The task is to find the strain along [100] under uniaxial stress at which the band gap of MgSiO3 (Cmcm) reaches 5.8 eV, within 0.1 eV. Each run is an r2SCAN+D3(BJ) calculation in VASP. Runs are available only at the following settings: -1.2, 0, +1.2 and +2.4 %.

A first calculation at 0 % gives 6.2 eV. Too high, but a single run cannot show which way to move. The second run, at +1.2 %, yields 6.0 eV. From the last two runs, a linear estimate places the target at about +2.4 %. At +2.4 %, the nearest setting available, the result is 5.8 eV. The result matches the target 5.8 eV within the tolerance, so no further runs are needed.